**How I picked one of the crystals that contain cadmium for its Fermi velocity**

To find which of 13 crystals that contain cadmium reaches a Fermi velocity of 2.9 ×10⁵ m/s (within 0.4 ×10⁵ m/s), I ran PBE in SIESTA 5.4.2 on one candidate after another.

For each candidate I already had the mean atomic mass, shown in this table.

| candidate | mean atomic mass (u) |
|---|---|
| CdAs (wurtzite) | 93.67 |
| Li2CdGe (Heusler) | 49.73 |
| CdCu2Sn (P-6m2) | 89.55 |
| CdCoB2 (Amm2) | 48.24 |
| CdRuP2 (R3m) | 68.86 |
| Cd2Pt (antifluorite) | 139.97 |
| CdAg2Pb (Pmm2) | 133.84 |
| CdSnN2 (R3m) | 64.78 |
| ZrCdCu2 (Heusler) | 82.68 |
| HfCd (P4/nmm) | 145.45 |
| Cd3Ni (Cu3Au type) | 98.98 |
| NaCdO2 (P4/mmm) | 41.85 |
| Li2CdPb (Heusler) | 83.37 |

In earlier results for crystals that contain cadmium, the ones with a higher mean atomic mass mostly had a higher Fermi velocity, which is what I used here.

For CdCu2Sn, my first candidate, the Fermi velocity is 9.6 ×10⁵ m/s. Since the value is too high, the next choice is CdCoB2, whose mean atomic mass is lower at 48.24 u. The result is 2.9 ×10⁵ m/s. So this crystal is the answer, after two runs.